Locating a crystal of a given band gap among crystals of four elements

Among 9 crystals of four elements, we look for a band gap of 1.36 eV, within 0.09 eV, and run r2SCAN+D3(BJ)+SOC in the unnamed code on one candidate at a time. The structures come from a prior relaxation with r2SCAN. The table lists the mean atomic mass of each candidate, which is already known.

\begin{tabular}{lr}
\hline
candidate & mean atomic mass (u) \\
\hline
AlGa3Sb3As (Cm) & 84.54 \\
Cs2PtH3F3 (Fmm2) & 57.88 \\
Cs2PtBr3F3 (Fmm2) & 84.18 \\
Cs2PtCl3F3 (Fmm2) & 69.36 \\
YSc2In2N5 (Imm2) & 47.85 \\
Ta2NbWSi4 (Pmm2) & 93.87 \\
Ti2NbWSi4 (Pmm2) & 60.60 \\
Cs2PtI3F3 (Fmm2) & 99.84 \\
AlGaCu10Hg4 (Cmmm) & 95.91 \\
\hline
\end{tabular}

The search draws on earlier results for crystals of four elements, in which the band gap is mostly smaller where the mean atomic mass is higher. AlGa3Sb3As comes first and gives 0.00 eV. Since the value lies below the target, we choose a lower mean atomic mass and calculate Ti2NbWSi4 (60.60 u), which gives 0.00 eV. The result falls short of the target. We therefore pick YSc2In2N5, whose mean atomic mass is lower at 47.85 u, and obtain 1.42 eV. With this result the search finds its crystal and stops after three runs.